Target: surface energy of 1.46 J/m² ± 0.04 J/m² among 16 films that contain indium. Candidates are calculated one by one with MACE-MPA-0 in MACE 0.3.16.

From earlier calculations, the mean nearest-neighbour distance of each candidate is known:

| candidate | crystal structure | film | mean nearest-neighbour distance (Å) |
|---|---|---|---|
| Al4InSbAs4(010) | Imm2 | 6.2 Å | 2.498 |
| InRh(110) | CsCl type | 11.3 Å | 2.752 |
| InFeCo2(110) | Heusler | 4.2 Å | 2.494 |
| Y2ScInN4(010) | Cm | 5.1 Å | 2.209 |
| La4InTe3(100) | I4/mmm | 12.8 Å | 3.199 |
| AlGaIn4N6(010) | Cm | 15.3 Å | 2.011 |
| InCuTe2(110) | I-42d | 4.4 Å | 2.602 |
| GaInAs2(11-20) | R3m | 8.3 Å | 2.520 |
| GaInP2(11-20) | P3m1 | 8.1 Å | 2.403 |
| InAlN2(11-20) | P3m1 | 10.0 Å | 1.933 |
| In2Ni3Au(100) | I4mm | 5.8 Å | 2.523 |
| Ga3InSb2AsP(010) | Cm | 10.5 Å | 2.489 |
| Al3In2Sb5(11-20) | R3m | 4.5 Å | 2.690 |
| InAs(10-10) | wurtzite | 3.8 Å | 2.643 |
| AlGaInAs3(100) | Imm2 | 10.3 Å | 2.503 |
| Al2In3As2P3(11-20) | R3m | 6.2 Å | 2.461 |

Earlier results for films that contain indium show that those with a larger mean nearest-neighbour distance mostly have a lower surface energy. This guides the choice of the next candidate.

First candidate: Al4InSbAs4(010), surface energy 0.55 J/m². Too low. AlGaIn4N6(010), whose mean nearest-neighbour distance is 2.011 Å, is smaller in mean nearest-neighbour distance and gives 1.43 J/m². The result is close enough to 1.46 J/m², and the search ends with this crystal.